# ZnHg4S5 (R3m): finding the biaxial strain in the (10-10) plane that gives the wanted density

Here the goal is a density of 6.69 g/cm³ for ZnHg4S5 (R3m), within 0.01 g/cm³, and the setting to vary is biaxial strain in the (10-10) plane. All runs use MACE-MPA-0 in MACE. As for the grid, it covers -2.4, -1.6, -0.8 and 0 % and nothing in between, since no other settings could be run.

A first run at 0 % yields 6.64 g/cm³.

The value so far is too low. Since stretching a crystal usually lowers its density, the next setting to try is −0.8 %, which gave 6.69 g/cm³. Done: −0.8 % gives 6.69 g/cm³, close enough to 6.69 g/cm³, after two runs.